The aim is to find the biaxial strain in the (001) plane at which MgPb2TeO6 (Fm-3m) has a band gap of 2.264 eV, within 0.005 eV. Method: PBE in VASP 6.6.1. The search is limited to -0.5, 0, +0.5 and +1 %, as runs at other settings are not possible.

First run: +0.5 %, result 2.199 eV. The value is below the target. With one run the direction is unknown, so a second run follows at +1 %. It gives 2.157 eV. By a straight line through the last two points, the target lies at about −0.27 %. −0.5 % is the nearest setting and gives 2.261 eV. This meets the target of 2.264 eV within the tolerance, and the search ends after three runs.